**Determination of the share of Au replaced by Pt that gave Au (fcc) the wanted lattice parameter a**

Calculations with EAM in LAMMPS 22 Jul 2025 were run to find the share of Au replaced by Pt that brought the lattice parameter a of Au (fcc) to 4.101 Å within 0.009 Å. Runs were possible only at 0, 25, 75 and 100 %.

The first run, at 100 %, gave 3.976 Å.
The initial setting was at one end of the range, and the result was too low. All remaining candidates lay on one side of it. The next run used 75 % and gave 4.012 Å.
Moving further in the same direction, a run at 25 % yielded 4.101 Å.
That value lay within the tolerance, and the search was closed.